### Pb2SeS (R-3m) and its volume per atom: a scan of biaxial strain in the (0001) plane

The volume per atom of Pb2SeS (R-3m) is calculated at several values of biaxial strain in the (0001) plane with r2SCAN in VASP 6.6.1, until it reaches 28.29 Å³ to within 0.02 Å³. Runs can be carried out at 0, +0.5, +1 and +1.5 %, and nowhere in between.

The search begins at 0 %, which gives 28.04 Å³.

At this stage the result is too low. It is known that stretching a crystal usually gives it more volume, so the search moved to +1 %, which gave 28.30 Å³.

That is close enough to the target of 28.29 Å³, and the search stops after two runs.